# A target band gap among crystals of space group R-3m

To find which of 15 crystals of space group R-3m reaches a band gap of 0.98 eV within 0.10 eV, calculations with HSE06 in VASP 6.6.1 are made candidate by candidate. The crystal structures had been relaxed with PBE before these calculations.

Each candidate's mean atomic mass is known beforehand and appears in the table below.

| candidate | mean atomic mass (u) |
|---|---|
| BaNb2Bi2O11 | 57.32 |
| InAgO2 | 63.67 |
| PbSnS2 | 97.51 |
| AlP | 28.98 |
| Y3InN4 | 54.70 |
| B6P | 13.69 |
| SnPb6S7 | 113.31 |
| Mg4CdO5 | 28.96 |
| Pb4SeS3 | 125.49 |
| NaYbSe2 | 88.50 |
| SiGe | 50.36 |
| Al4C3 | 20.57 |
| ZrSi5N8 | 24.55 |
| AgHF2 | 36.72 |
| MgCr4Te8 | 96.39 |

Earlier results for crystals of space group R-3m show that those with a higher mean atomic mass mostly have a smaller band gap, which guides the choice among these candidates. Calculated first, ZrSi5N8 gives 2.91 eV. With the result above the target, NaYbSe2 is chosen for its higher mean atomic mass of 88.50 u. It gives 2.83 eV. Next, because the value is too high, comes Pb4SeS3, whose mean atomic mass of 125.49 u is higher. Its result is 0.96 eV. Since this is within the tolerance of the target value, this crystal is the one that was looked for, found after three runs.